**Crystals that contain barium screened by effective hole mass**

This search looked for a crystal among 12 crystals that contain barium whose effective hole mass came to 3.097 mₑ within 0.100 mₑ, calculating each candidate in turn with PBEsol in GPAW 26.7.0. The following table gives the minimum direct gap of the candidates, as found in earlier calculations.

| candidate | minimum direct gap (eV) |
|---|---|
| BaHfBi2O6 (R32) | 0.55 |
| BaZrSi2O7 (Imma) | 2.12 |
| BaZrB2O6 (R-3) | 4.32 |
| Ba4Y2ScGaSe10 (Cm) | 1.03 |
| Ba3TiSn2O9 (P4/mmm) | 1.80 |
| BaSrMgTeO6 (F-43m) | 2.37 |
| BaHfAl2O6 (P4/mmm) | 2.47 |
| BaSrO4 (Pmn2_1) | 2.86 |
| Ba2SiGeF12 (C2/m) | 6.03 |
| Ba2TaAsO6 (Fm-3m) | 2.23 |
| BaHfS3 (P4mm) | 0.92 |
| Ba3Al2SnO8 (Cm) | 2.11 |

Among crystals that contain barium, a larger minimum direct gap had mostly gone with a larger effective hole mass in earlier results, and the candidates were chosen accordingly.

First, BaHfBi2O6 was calculated, giving 0.463 mₑ. A result that low called for a larger minimum direct gap. The next candidate, BaZrB2O6, with a minimum direct gap of 4.32 eV, gave 3.055 mₑ. This crystal was the one sought, and no further candidates were examined.